For TiTaRu2 (P4/mmm), the biaxial strain in the (100) plane is sought at which the in-plane stress comes to −7.910 GPa, with a tolerance of 1.000 GPa. Each run is a PBEsol calculation in VASP. Calculations are available only at -3, -1.5, +1.5 and +3 %.

A first calculation at +3 % yields 11.399 GPa. It is known that more stretching needs more tensile stress. Given a result that is too high, the search continued with +1.5 %, which gave 5.710 GPa.

A linear estimate from the last two runs places the target near −2.1 %. The closest setting that can be used is −1.5 %, and it yields −4.512 GPa. From a linear estimate through the last two points, the target lies at about −2.5 %. The next run therefore uses −3 % and gives −8.162 GPa. This meets the target −7.910 GPa within the tolerance, and no further run is needed.

For reference, the runs described above are listed below in the sequence in which they were made.

```json
[
  {"strain (%)": 3, "in-plane stress (GPa)": 11.399},
  {"strain (%)": 1.5, "in-plane stress (GPa)": 5.710},
  {"strain (%)": -1.5, "in-plane stress (GPa)": -4.512},
  {"strain (%)": -3, "in-plane stress (GPa)": -8.162}
]
```